Which of 15 crystals that contain nitrogen has an effective hole mass of 1.35 mₑ, within 0.08 mₑ? The effective hole mass is calculated with PBE in CP2K, one candidate at a time. The crystal structures had been relaxed with PBEsol before these calculations. The minimum direct gap of each candidate is known from earlier calculations. The values are listed below.

```
candidate          minimum direct gap (eV)
Sn2CN4 (Aea2)                          2.0
YGaN2 (P-4m2)                          1.8
AlGa2In3N6 (P3m1)                      0.5
Ga3InN4 (Amm2)                         0.8
GePN3 (Amm2)                           1.1
Sc5InN6 (P-3m1)                        1.3
CsLiSnN2 (P-4m2)                       0.9
ZrSi4GeN8 (Pm)                         2.7
YScAlN3 (Imm2)                         1.1
Ba2ZrHfN4 (P4mm)                       1.0
Sc3InN4 (C2/m)                         1.4
ScInN2 (R3m)                           1.4
Al7BN8 (P3m1)                          4.1
Mg4ZrSi2SnN8 (P1)                      3.0
Ga3InB2N6 (P3m1)                       0.9
```

Among crystals that contain nitrogen, earlier results link a larger minimum direct gap to a larger effective hole mass in most cases. This guides the search. For Mg4ZrSi2SnN8, the first candidate, the effective hole mass is 2.31 mₑ. This lies above the target. We therefore try YGaN2, whose minimum direct gap is smaller, at 1.8 eV. Its result is 1.36 mₑ. This is the crystal that was sought.